The pressure at which the mean nearest-neighbour distance of Au2S (Pn-3m) equals 2.276 Å within 0.002 Å is sought. Calculations are carried out with rSCAN in VASP 6.6.1. Runs are restricted to the settings 0, 1, 2 and 4 GPa.

At 0 GPa, a value of 2.285 Å is obtained in the first run. The next setting is 2 GPa, since the value so far is too high and pressure usually brings the atoms closer together. The run with 2 GPa returns 2.267 Å. The last two runs are joined by a straight line, which meets the target at roughly 1.0 GPa. A run at 1 GPa, the nearest available setting, yields 2.275 Å. The search therefore ends, the target of 2.276 Å having been reached within the tolerance after three runs.